Aim: find the biaxial strain in the (010) plane at which the density of BaMgMnO3 (Imm2) reaches 5.42 g/cm³, within 0.01 g/cm³. Calculations with PBE in VASP 6.6.1 answer this. The available settings are -3, -2, -1 and 0 %. No other setting can be run.

The first run, at 0 %, gives 5.29 g/cm³. Result so far: too low. From physics, stretching a crystal usually lowers its density. The search therefore continues with −2 %, which gives 5.40 g/cm³. The direction was right. The next run is at −3 %, further along. Result: 5.45 g/cm³. No setting meets the tolerance. The neighbouring settings −3 % and −2 % give results on either side of 5.42 g/cm³. Neither is close enough. The closest is −2 %, with 5.40 g/cm³. A straight line between the two results reaches 5.42 g/cm³ at about −2.4 %.